Finding the pressure at which AlCuO2 (R-3m) attains a chosen density

I sought the pressure at which the density of AlCuO2 (R-3m) reaches 5.288 g/cm³ within 0.020 g/cm³, using rigid-ion Morse calculations in LAMMPS 22 Jul 2025. Calculations can be carried out only at the following settings: 0, 4, 8, 12 and 16 GPa.

The initial calculation at 0 GPa resulted in 5.169 g/cm³.

The value obtained so far was too low. Since pressure raises the density, I chose 4 GPa as the next setting, which gave 5.284 g/cm³.

This is close enough to 5.288 g/cm³ to fall within the tolerance, so no further runs were needed.